At which biaxial strain in the (10-10) plane does the strain normal to the plane of Cr2AlC (P6_3/mmc) reach -0.90 %, within 0.10 %? Calculations with PET-OMat-S in UPET answer this. The settings open to calculation are -2, -1, +1 and +2 %, and no others.

At +1 % the result is -0.49 %.
So far the result is too high, and because a crystal that is stretched in a plane usually gets thinner across it, the search moves to +2 %: -0.94 %.
This is within the tolerance. The search is complete after two runs.